### Strain along [001] under uniaxial stress required for a given volume per atom of HfV3Si8 (Amm2)

At what strain along [001] under uniaxial stress does HfV3Si8 (Amm2) have a volume per atom of 13.45 Å³, within 0.01 Å³? Calculations with PBEsol in VASP 6.6.1 answer this. The data cover the settings -1.5, -0.75, 0, +0.75 and +1.5 % and no others.

Starting at 0 % yields 13.54 Å³. It is known that stretching a crystal usually gives it more volume. With the current value too high, the next run uses -0.75 % and yields 13.50 Å³.

Drawing a straight line through the two latest results puts the target near -1.69 %. At -1.5 %, the nearest setting, the result is 13.45 Å³. Here the result is close enough to 13.45 Å³ to fall within the tolerance, which ends the search.